### Searching sheets that contain hydrogen for a given ionisation energy

Among 9 sheets that contain hydrogen, I looked for one with an ionisation energy of 5.0 eV, give or take 0.1 eV. Each candidate was calculated separately with LDA in SIESTA. For each candidate, the band gap is already available from earlier calculations:

| candidate | form | band gap (eV) |
|---|---|---|
| CdH2O2 | single layer | 2.37 |
| MgB2H8 | single layer | 5.26 |
| Y2MgH8 | single layer | 2.47 |
| MgAl2H8 | 3 layers | 3.99 |
| LiHO | 4 layers | 4.25 |
| MgH2O2 | single layer | 3.87 |
| Si3H | 2 layers | 0.78 |
| CaH2O2 | single layer | 4.22 |
| ZnH2O2 | single layer | 2.70 |

Looking at earlier results for sheets that contain hydrogen, those with a larger band gap tend to have a higher ionisation energy. I used that to pick candidates.

I started with CdH2O2, which gives 4.4 eV. That's below the target. Next is ZnH2O2, whose band gap is larger at 2.70 eV, and it gives 3.9 eV. ZnH2O2 went in the opposite direction to what the band gap suggested, so the band gap is only a rough guide. Since the result is below the target, I picked a crystal with a larger band gap, MgH2O2 with 3.87 eV, and got 4.6 eV. Drawing a straight line through the previous two points, the target should be near a band gap of 4.54 eV. The nearest remaining candidate is LiHO, at 4.25 eV, which gives 5.0 eV. This one meets the target of 5.0 eV, so the search ends here after four runs.